# Tuning the mean nearest-neighbour distance of Al4Sb2AsP (Cm) through the biaxial strain in the (100) plane

For Al4Sb2AsP (Cm), the goal is a mean nearest-neighbour distance of 2.478 Å, with a tolerance of 0.002 Å. The setting to vary is the biaxial strain in the (100) plane, and each run is a PBEsol calculation in VASP 6.6.1. The available runs cover -1, 0, +1 and +2 % and nothing in between.

A first run at −1 % returns 2.465 Å. It is known that stretching a crystal usually moves its atoms apart. With the current value too low, the search moves to 0 % and obtains 2.473 Å. A linear estimate from the last two results points to about +0.6 %. We run the nearest available setting, +1 %, and get 2.481 Å. Between 0 % and +1 %, neighbours among the available settings, the results bracket the target of 2.478 Å without either landing inside the tolerance. +1 % comes closest, at 2.481 Å. Linear interpolation places the target at about +0.6 %.